Target: a volume per atom of 25.1 Å³ for Si4GeSn3 (Cm), with a tolerance of 0.1 Å³. We vary the biaxial strain in the (001) plane and calculate each case with r2SCAN in VASP. The available runs are at -4.5, -3, -1.5 and 0 % only.

The first run, at -4.5 %, gives 24.2 Å³. The value so far is too low. Since stretching a crystal usually gives it more volume, the next setting to try is -3 %, and it gives 24.6 Å³. The linear estimate from the last two runs is about -1.1 %. The nearest setting we can use is -1.5 %: 25.1 Å³. This is close enough to 25.1 Å³, within the tolerance. The search ends after three runs.